In this exercise, we look for the pressure at which Al6NiCu (P-6m2) has a lattice parameter c of 7.536 Å, to within 0.020 Å. The calculations use MACE-MPA-0 in MACE 0.3.16. The available runs cover 0, 3, 6 and 12 GPa, and no other settings.

The first run, at 0 GPa, gives 7.642 Å.

The current value is too high. We know that pressure usually shortens the lattice parameters. That points to 3 GPa as the next setting, and it gives 7.547 Å.

The result is within the tolerance, and the search is finished after two runs.